# The hunt for a set minimum direct gap among crystals of space group Cm that contain oxygen

Which of 8 crystals of space group Cm that contain oxygen has a minimum direct gap of 2.251 eV, within 0.020 eV? Calculations with HSE06@PBE in GPAW, one candidate at a time, can find out. Structural relaxation was done beforehand, with PBE+D3(BJ).

Each candidate comes with a known mean atomic mass, shown in the following table.

| candidate | mean atomic mass (u) |
|---|---|
| CdSnO2 | 66 |
| ZnSnO2 | 54 |
| WMoO4 | 57 |
| ZnSn7O8 | 64 |
| MgSn3O4 | 56 |
| MgSnO2 | 44 |
| MgSn5O6 | 59 |
| CdSn5O6 | 67 |

Guided by earlier results for crystals of space group Cm that contain oxygen, the search relies on the finding that those with a higher mean atomic mass mostly show a smaller minimum direct gap. The search starts with ZnSn7O8, which gives 1.597 eV. Below the target, then. Next in line is ZnSnO2, chosen for its lower mean atomic mass of 54 u, and it gives 2.239 eV. That meets the target: ZnSnO2 gives 2.239 eV, after two runs in all.